Task: find the share of Au replaced by Ag at which CsAuO (I4/mmm) has a Debye temperature of 130.8 K (tolerance 0.7 K). Method: PBEsol, in the unnamed code. Only the settings 0, 25, 50, 75 and 100 % are available for calculation.

First result, at 75 %, is 140.7 K. The value is too high. One run does not give the direction, so a second run follows at 50 %: 137.0 K. By a straight line through the last two points, the target lies at about 8 %. Next run at 0 %, the nearest possible setting, gives 130.6 K. The result lies within the tolerance around the target 130.8 K. The search stops after three runs.